The aim is to find, among 12 single layers, a crystal whose work function is 7.4 eV within 0.1 eV. We use PBEsol in VASP 6.6.1 and calculate one candidate at a time. The table below lists the mean nearest-neighbour distance of each candidate, taken from earlier calculations.

```json
[
  {"candidate": "LaNdCl4", "mean nearest-neighbour distance (Å)": 2.9488},
  {"candidate": "TiSnTe2Se2", "mean nearest-neighbour distance (Å)": 2.6377},
  {"candidate": "Hf3NbSe8", "mean nearest-neighbour distance (Å)": 2.6221},
  {"candidate": "NiO8F2", "mean nearest-neighbour distance (Å)": 1.5798},
  {"candidate": "Zr2TeSe2S", "mean nearest-neighbour distance (Å)": 2.6398},
  {"candidate": "AgF", "mean nearest-neighbour distance (Å)": 2.3568},
  {"candidate": "ZrHfTi2Se8", "mean nearest-neighbour distance (Å)": 2.5729},
  {"candidate": "Ta2PdSe6", "mean nearest-neighbour distance (Å)": 2.5184},
  {"candidate": "TaMoTe2Se2", "mean nearest-neighbour distance (Å)": 2.6024},
  {"candidate": "Al2Te3", "mean nearest-neighbour distance (Å)": 2.7383},
  {"candidate": "Zr2Hf2Te3Se4S", "mean nearest-neighbour distance (Å)": 2.6636},
  {"candidate": "LiSe4Br", "mean nearest-neighbour distance (Å)": 2.6010}
]
```

Earlier work on single layers shows that their work functions mostly fall as their mean nearest-neighbour distances grow, so the mean nearest-neighbour distance of a candidate is a fair guide to its work function. The first candidate is Al2Te3, and its work function comes out as 5.3 eV. This is too low, so we go to a crystal with a smaller mean nearest-neighbour distance: AgF, whose mean nearest-neighbour distance is 2.3568 Å. It gives 7.4 eV. This crystal meets the target of 7.4 eV, so the search stops after two runs.